The aim is to find the biaxial strain in the (0001) plane that brings the density of LaYO3 (P3m1) to 6.46 g/cm³ within 0.01 g/cm³. We calculate this with PBEsol in VASP. We compute this quantity only at -3.6, -2.4, -1.2 and 0 %.

A first calculation at 0 % gives 6.26 g/cm³. The value so far is too low. Since stretching a crystal usually lowers its density, the next run uses -2.4 %, which gives 6.39 g/cm³. A linear estimate from the last two runs puts the target near -3.7 %, so we run at -3.6 %, the closest available setting, and obtain 6.46 g/cm³. With this value inside the tolerance around the target of 6.46 g/cm³, the search concludes.